At which share of Zn replaced by Ga does the lattice parameter a of Zn4Te3Se (Amm2) come to 4.2296 Å, within 0.0010 Å? Calculations with PBEsol, run in GPAW, are used to find out. Results can only be obtained for 0, 6.25, 12.5 and 25 %.

A first run at 0 % yields 4.2135 Å. A value below the target from the first run, taken at an end of the range, leaves only one direction open. Next in that direction is 6.25 %, with a result of 4.2204 Å. A straight line through the last two runs reaches the target at about 14.6 %. The nearest available setting is 12.5 %, which gives 4.2297 Å. That is close enough to the target of 4.2296 Å, and the search stops after three runs.

For reference, the runs are summarised here in the sequence in which they were made.

```
share replaced (%)   a (Å)
0                   4.2135
6.25                4.2204
12.5                4.2297
```